For TiSiC2 (P3m1) I look for the biaxial strain in the (0001) plane at which the minimum direct gap comes to 0.845 eV, within 0.007 eV, using PBEsol calculations in VASP 6.6.1. I can only run the calculation at 0, +1, +2 and +3 %, so I will restrict the search to these settings.

My first calculation is at 0 %. It gives 0.805 eV.

Since the first run sat at the edge of the range and fell short, I can only move in one direction. I take +1 % and obtain 0.847 eV.

That is within the tolerance, so I stop here.